The question is which of 12 films with (100) faces reaches an ionisation energy of 8.39 eV to within 0.10 eV. Candidates are calculated one after another with PBEsol in GPAW 26.7.0. Before these calculations, all structures were relaxed with r2SCAN. The candidates and their band gap, as obtained in earlier calculations, are set out below.

| candidate | crystal structure | film | band gap (eV) |
|---|---|---|---|
| SnSiO4(100) | P-42_1m | 6.8 Å | 1.999 |
| In2AsN(100) | Pmn2_1 | 7.8 Å | 0.785 |
| SiO2(100) | rutile | 8.4 Å | 4.680 |
| CdSeO4(100) | Pmn2_1 | 6.6 Å | 2.354 |
| Li2GeO3(100) | Cmc2_1 | 4.8 Å | 3.797 |
| Ga2InAs2P(100) | Imm2 | 8.1 Å | 1.188 |
| InTlS2(100) | I4/mcm | 3.9 Å | 1.409 |
| Cd2TeSe(100) | P4/nmm | 4.2 Å | 0.727 |
| Cd3TeSeS(100) | Imm2 | 8.7 Å | 1.201 |
| RbAuI3(100) | C2/m | 17.6 Å | 0.593 |
| AlGa2P3(100) | C2 | 5.8 Å | 0.502 |
| Cd3SeS2(100) | Imm2 | 8.4 Å | 1.575 |

Within films with (100) faces, the band gap and the ionisation energy have so far tended to rise together, those with a larger band gap mostly having a higher ionisation energy. This informs the selection. The calculation of Cd3SeS2(100), as first candidate, yields 5.96 eV. The result falls short of the target. The next candidate therefore has a larger band gap: Li2GeO3(100) (3.797 eV), which gives 6.00 eV. This is too low, so a crystal with a larger band gap is taken next: SiO2(100), with 4.680 eV. It gives 8.46 eV. This crystal is therefore the one sought, and no further candidates are examined.